**A prescribed volume per atom for LiC (Immm) and the biaxial strain in the (001) plane required to reach it**

For LiC (Immm), the biaxial strain in the (001) plane is sought at which the volume per atom amounts to 11.69 Å³, with a tolerance of 0.02 Å³. Calculations with PBEsol in Quantum ESPRESSO 7.5 serve to find it. The settings open to calculation are restricted to -0.8, 0, +0.8 and +1.6 %.

The first run, at 0 %, gives 11.38 Å³.

Because the current result is too low and stretching a crystal usually gives it more volume, the search proceeds to +1.6 %. The value found there is 11.69 Å³.

With this result the target of 11.69 Å³ is reached within the tolerance, and the search is ended.